The question addressed here is which of 11 crystals that contain molybdenum has a density of states near the Fermi level of 0.34 states/eV per atom, within 0.04 states/eV per atom. The density of states near the Fermi level is calculated with LDA in VASP, one candidate at a time. The crystal structures used here had previously been relaxed with PBEsol. Prior to the search, the mean atomic mass of each candidate is known. These values are given below.

```
candidate   structure  mean atomic mass (u)
MoGeSnC          Pmm2                  74.8
AlCo4Mo         F-43m                  59.8
TiCo3Rh3Mo       P4mm                  78.7
Co2NiMo2       I4/mmm                  73.7
TaMo             Cmmm                 138.4
MoCS           Cmc2_1                  46.7
ZrIrMo2Si4         Pm                  73.5
ZrMn2Ru4Mo       R-3m                  87.7
LiMoO2           R-3m                  33.7
Ti2MoN3         P-3m1                  39.0
WMoN2           P-6m2                  77.0
```

Within crystals that contain molybdenum, earlier results show a higher density of states near the Fermi level mostly accompanying a higher mean atomic mass, which guides the selection.

The first candidate is Co2NiMo2, whose density of states near the Fermi level comes out as 1.23 states/eV per atom. With the value too high, LiMoO2 is chosen next for its lower mean atomic mass of 33.7 u. Its result is 0.24 states/eV per atom. A straight line through the last two results puts the target at a mean atomic mass of about 37.7 u. Of those left, Ti2MoN3 comes nearest (39.0 u), and it gives 0.51 states/eV per atom. After three runs, no crystal satisfying the criterion has been found. The results obtained and the rule that directed the search indicate a mean atomic mass in the range from 33.7 u to 39.0 u for the wanted crystal. No candidate that has not yet been tried lies in this range. The nearest value recorded is 0.24 states/eV per atom, for LiMoO2.